**Which of the crystals of three elements has the wanted maximum zone-centre phonon frequency without LO shift**

This entry searches 13 crystals of three elements for one with a maximum zone-centre phonon frequency without LO shift of 712 cm⁻¹, within 10 cm⁻¹. Each candidate is calculated in turn with PBE+D3(BJ) in GPAW 26.7.0. For each candidate, the volume per atom is known from earlier calculations:

```
candidate        volume per atom (Å³)
Hf2Se3S (P3m1)                   23.6
GaB3P4 (P-43m)                   13.6
AsPTe3 (C2/m)                    26.0
Al2SeS (P-6m2)                   23.0
ZrPtSe4 (P2/m)                   22.1
MgHgBr4 (P-4m2)                  32.2
CaCdBr4 (C2/m)                   30.5
MoTeSe (R3m)                     21.6
ZrWS4 (P-6m2)                    19.3
MoSeS (P-6m2)                    18.4
GeSeS (C2/m)                     20.8
Cd2AsI (R3m)                     32.8
WSeS (P-6m2)                     18.5
```

For crystals of three elements, earlier results point to a simple pattern: the volume per atom and the maximum zone-centre phonon frequency without LO shift tend to move in opposite directions. A larger volume per atom mostly means a lower maximum zone-centre phonon frequency without LO shift, and the choice follows from that.

First up is ZrWS4, with a result of 408 cm⁻¹. The value falls short, so the search turns to GaB3P4, whose volume per atom is smaller at 13.6 Å³. Its result is 711 cm⁻¹. That is close enough to 712 cm⁻¹, which makes this the crystal the search was after.